Finding the pressure at which Li2HfF6 (P-31m) reaches a given minimum direct gap

The target is a minimum direct gap of 8.414 eV for Li2HfF6 (P-31m), within 0.005 eV, and the setting to find is the pressure. The runs used r2SCAN+SOC in the unnamed plane-wave code. The setup allows runs at 0, 3, 6 and 9 GPa and at no other settings.

The first setting is 0 GPa. The result is 8.347 eV. With the first run at the limit of the range giving a value that was too low, every remaining setting lies on one side of it. Next in line was 6 GPa, which gave 8.413 eV. This lies within the tolerance of the target, which ends the search.